We require a crystal, from 11 crystals that contain antimony, whose shear modulus is 111.6 GPa (tolerance 2.0 GPa). Each candidate is calculated in turn with VASP at the HSE06 level. Earlier calculations give the following values of volume per atom for the candidates.

```
candidate              volume per atom (Å³)
CsZnSb (P-6m2)                       36.962
TiIrSb (half-Heusler)                18.968
Al4GaSb2As3 (I-4m2)                  25.240
ZrIrSb (half-Heusler)                20.850
B2SbAs (P-4m2)                       15.670
Cd2Si2SbAs3 (C2)                     25.389
CdSiSb2 (I-42d)                      30.206
MgGeSbAs (I2_12_12_1)                27.768
Mg2Ge2SbAs2P (C2)                    25.377
CdSiSbAs (I2_12_12_1)                26.972
HfIrSb (half-Heusler)                20.531
```

The selection draws on earlier results for crystals that contain antimony, in which a larger volume per atom has mostly been accompanied by a lower shear modulus.

The first candidate is TiIrSb, with a shear modulus of 77.3 GPa. Next comes B2SbAs, chosen for its smaller volume per atom of 15.670 Å³ because the last result was too low, and it yields 111.6 GPa. This crystal meets the requirement, and no further candidates need checking.